Our target is a formation energy of -1.946 eV/atom for SiGe3O8 (C2/m), within 0.001 eV/atom, and the setting to vary is the share of Ge replaced by Sn. Each run is a PBEsol calculation in GPAW 26.7.0. The calculations can only be run at a fixed set of settings, however: 0, 33.3, 66.7 and 100 %.

Starting at 100 %, we obtain -1.939 eV/atom. The search began at an extreme setting, and the result came out too high. That leaves settings on one side only. Trying 66.7 % next gives -1.944 eV/atom. Since the last step helped but did not reach the target, the following run is further along, at 33.3 %, with a result of -1.946 eV/atom. The result is within the tolerance, so the search finishes after three runs.